I looked for one of 11 crystals that contain nickel with a Drude plasma energy of 5.95 eV within 0.10 eV, calculating the candidates one by one with r2SCAN in the unnamed plane-wave code. I should mention that the crystal structures were relaxed beforehand with PBEsol, not with the method used here. Earlier calculations already give us the Fermi velocity for every candidate, listed here:

```
candidate	mean Fermi velocity (×10⁵ m/s)
In2NiAg (Heusler)	10.96
NiAg3 (P-6m2)	6.20
AlNiPt (I4mm)	5.48
LuNiC2 (Amm2)	4.44
NiCu2Pt (F-43m)	2.72
TaNi2 (I4/mmm)	4.52
Ni3Si (Cu3Au type)	1.72
NiS (NiAs type)	3.64
TiAlNiRh (P4mm)	3.31
YNiC2 (Amm2)	4.01
NiCu2Ag (I4/mmm)	6.18
```

I chose candidates with one trend in mind: in earlier results for crystals that contain nickel, those with a higher Fermi velocity tend to have a higher Drude plasma energy.

For YNiC2, the first candidate, the Drude plasma energy came out as 3.23 eV. Since the result is below the target, I picked NiAg3, whose Fermi velocity is higher, at 6.20 ×10⁵ m/s. It came out at 6.89 eV. A linear estimate from the last two points suggests a Fermi velocity of roughly 5.64 ×10⁵ m/s. The closest remaining candidate is AlNiPt at 5.48 ×10⁵ m/s, which gave 5.85 eV. So this is the crystal in question, and the search ended after three runs.